Biaxial strain in the (001) plane as a handle on the density of InHO2 (Pmn2_1)

At which biaxial strain in the (001) plane does the density of InHO2 (Pmn2_1) come to 5.87 g/cm³, within 0.01 g/cm³? Calculations with PET-OMat-S in UPET answer this. You may choose from -3.6, -2.4, -1.2 and 0 %, and no other settings are possible.

The search begins at -3.6 %, which gives 6.15 g/cm³. So far the result is too high, and it is known that stretching a crystal usually lowers its density. The search therefore continues with -1.2 % and obtains 5.97 g/cm³. A straight line through the last two runs reaches the target at about +0.1 %. The nearest available setting is 0 %, which gives 5.88 g/cm³. The target of 5.87 g/cm³ is now met within the tolerance, and the search is complete.